We searched 13 crystals that contain palladium for one with a mean nearest-neighbour distance of 2.817 Å (within 0.020 Å). Candidates were calculated one after another with PBEsol in SIESTA. For each candidate, the mean atomic mass was known beforehand:

| candidate | structure | mean atomic mass (u) |
|---|---|---|
| Nb3Pd | Cmmm | 96.28 |
| CuPd3Sn2Bi2 | Pmm2 | 129.77 |
| PdSb4 | Ccce | 118.69 |
| KYPdO3 | Imm2 | 47.07 |
| Au3Pd4Sn2 | P-3m1 | 139.33 |
| HfAlPd2 | P6_3/mmc | 104.58 |
| FePd | R-3m | 81.13 |
| CoNiPd2Si2Ge2 | Pm | 66.49 |
| FeCo2Pd | I4/mmm | 70.03 |
| YPdSb | half-Heusler | 105.70 |
| NiPd | WC type | 82.56 |
| MnFeNiPd | P4mm | 68.97 |
| In2PdSn2 | I4mm | 114.70 |

We used a trend from earlier results for crystals that contain palladium: those with a higher mean atomic mass mostly have a larger mean nearest-neighbour distance.

We started with CoNiPd2Si2Ge2, which gave 2.364 Å. Since the result was too low, we chose PdSb4, with a higher mean atomic mass (118.69 u). Its result was 2.823 Å. It was within the tolerance, so this crystal was the one sought and the search stopped.